Among 11 crystals that contain strontium, you look for a volume per atom of 12.92 Å³, with a tolerance of 0.60 Å³. The calculations run one by one in VASP 6.6.1 with PBE+D3(BJ).

You start from the known mean atomic masses of the candidates, listed below.

| candidate | structure | mean atomic mass (u) |
|---|---|---|
| SrHfNbO6 | F-43m | 50.6 |
| Sr2Si4Bi | P4/mmm | 70.9 |
| NaSrHfNbO6 | F-43m | 47.8 |
| Sr2Sb2O | P-3m1 | 87.0 |
| SrPd2As2 | I4/mmm | 90.1 |
| SrO | rock salt | 51.8 |
| SrNbO3 | cubic perovskite | 45.7 |
| SrCu2Sb2 | P4/nmm | 91.6 |
| SrAlSi | P-6m2 | 47.6 |
| SrTe | rock salt | 107.6 |
| SrO | P6_3/mmc | 51.8 |

For crystals that contain strontium, previous calculations show that mean atomic mass and volume per atom mostly rise together. A higher mean atomic mass thus points to a larger volume per atom, and we choose accordingly. The first candidate is SrPd2As2, and its volume per atom comes out as 19.50 Å³. Too high, so you choose Sr2Si4Bi, whose mean atomic mass is lower at 70.9 u. The calculation gives 26.93 Å³. Sr2Si4Bi goes against the rule of thumb and takes the value further from the target. Clearly the mean atomic mass alone does not decide, and you carry on. To bring the value down, you take SrNbO3, with a lower mean atomic mass (45.7 u), and obtain 13.15 Å³. That matches the target of 12.92 Å³, and the search ends after three runs.